We determine the strain along [010] under uniaxial stress at which the transverse strain of Al3As2P (Imm2) reaches 0.53 % to within 0.05 %, using PBEsol calculations in the unnamed plane-wave code. No settings other than -2, -1, +1 and +2 % were included in the calculations.

The first calculation, at +1 %, gives −0.26 %. The result to date is too low. It is established that a crystal that is stretched in one direction usually shrinks across it, so the search continues with −2 %, for which a value of 0.51 % is obtained. Agreement with 0.53 % is thus achieved within the tolerance, concluding the search after two runs.